# A search over pressure for the wanted density of LaAlO3 (cubic perovskite)

Which pressure brings the density of LaAlO3 (cubic perovskite) to 6.60 g/cm³? We accept anything within 0.02 g/cm³. To find out, we run PET-OMAD-S in UPET. There are runs at 0, 3, 6, 9 and 12 GPa. Those are the only settings we can use.

We start at 9 GPa. The result is 6.79 g/cm³.

Right now we are too high. From physics, pressure raises the density. So the next run should use 3 GPa. That run gives 6.61 g/cm³. That is close enough to the target. The search took two runs.